The target is a volume per atom of 21.44 Å³ (within 0.01 Å³) for Rb2MoO4 (C2/m). Calculations with PBE in Quantum ESPRESSO locate the required strain along [100] under uniaxial stress. Runs are available at 0, +1, +2 and +3 % and at no intermediate values.

We start at 0 % and obtain 21.35 Å³. At this stage the result is too low. It is known that stretching a crystal usually gives it more volume. The search therefore moves to +1 %, which yields 21.44 Å³. This value is within the tolerance, and the search stops here after two runs.